The aim is to find the strain along [11-20] under uniaxial stress that gives SiGe (R-3m) a transverse strain of -0.392 %, within 0.040 %. This is worked out with a series of calculations using PBE in CP2K. The choice is limited to the settings that can actually be calculated, namely -2, -1, +1 and +2 %.

The search opens at +1 %, with a result of -0.183 %.

The value so far is too high. Since a crystal that is stretched in one direction usually shrinks across it, the next setting to try is +2 %, which gives -0.366 %. This is close enough to the target of -0.392 %, and the search stops.